## AlP (zinc blende): share of Al replaced by Ga required for a specified band gap

For AlP (zinc blende), the share of Al replaced by Ga is varied until the band gap reaches 2.28 eV within 0.01 eV. All runs use G0W0@PBE in VASP 6.6.1. These calculations start from structures relaxed with another method, PBE. Calculations can be performed at 0, 25, 50 and 75 % only.

A first calculation at 25 % gives 2.23 eV. The value is below the target, and the direction is not yet known. A second run is made at 0 %, giving 2.28 eV. With this result inside the tolerance, the workflow finishes after two runs.